Finding the pressure that gives AuPdSn8 (C222) the wanted lattice parameter b

The question is at which pressure the lattice parameter b of AuPdSn8 (C222) comes to 11.662 Å, within 0.020 Å. It is settled by PBE calculations run in VASP. Calculations are available at 0, 2, 4 and 8 GPa and at no other settings.

A first calculation at 0 GPa yields 11.795 Å. Pressure usually shortens the lattice parameters. With the current value too high, that points to 2 GPa, which gives 11.657 Å. The search ends with this run, as the result lies within the tolerance.